# Finding a target lattice parameter a within crystals of space group P-62c

We search 8 crystals of space group P-62c for one with a lattice parameter a of 5.425 Å to within 0.030 Å. Candidates are calculated one after another using r2SCAN in VASP 6.6.1.

Each candidate's mean atomic mass is available beforehand and is shown below.

<table>
<tr><th>candidate</th><th>mean atomic mass (u)</th></tr>
<tr><td>V2WN3</td><td>54.62</td></tr>
<tr><td>V2WP3</td><td>63.11</td></tr>
<tr><td>Mo3As2P</td><td>78.11</td></tr>
<tr><td>W3PN2</td><td>101.75</td></tr>
<tr><td>BaAlBO3F2</td><td>32.64</td></tr>
<tr><td>Ca3Ag3AsP2</td><td>64.52</td></tr>
<tr><td>W3P2N</td><td>104.58</td></tr>
<tr><td>V2WC3</td><td>53.63</td></tr>
</table>

Earlier results for crystals of space group P-62c show a tendency for the lattice parameter a to be larger when the mean atomic mass is higher. This is used to guide the selection. The first candidate is W3PN2, with a lattice parameter a of 5.215 Å. Since the result is too low, the next candidate should have a higher mean atomic mass. We choose W3P2N, with 104.58 u, and obtain 5.425 Å. The search thus ends with this crystal, which meets the target within the tolerance.